Search among crystals of space group R3 by minimum direct gap

Which of 16 crystals of space group R3 has a minimum direct gap of 4.428 eV, within 0.100 eV, is determined by calculating the minimum direct gap for one candidate at a time with WC in FLEUR. The calculations were performed on structures relaxed in advance with PBEsol.

Known values of mean atomic mass for all candidates are given in the following table.

```
candidate   mean atomic mass (u)
AlGaIn2O6                   42.2
Y2ScAlO6                    34.6
MgCdSn2O6                   47.0
LuAlGa2O6                   43.7
MgZn5O6                     37.3
Li2TaSbO6                   41.3
AlInO3                      38.0
ScAlIn2O6                   39.8
ScGaIn2O6                   44.0
ScAl3O6                     22.2
Sc3GaO6                     30.1
ZnCdSn2O6                   51.1
YGa2InO6                    43.9
MgZnGe2O6                   33.1
La4Y2O9                     58.5
ScAlGaInO6                  35.2
```

A trend is known from earlier results for crystals of space group R3: a higher mean atomic mass mostly goes with a smaller minimum direct gap. It is applied here to guide the choice. The search starts with MgZnGe2O6, which gives 3.073 eV. A lower mean atomic mass is sought because the last value is too low. The candidate ScAl3O6 (22.2 u) is taken and gives 5.229 eV. A straight-line estimate through the last two results gives a mean atomic mass of about 26.2 u. The nearest remaining candidate, Sc3GaO6 at 30.1 u, yields 4.422 eV. The crystal sought is thereby found, and no further candidates are examined.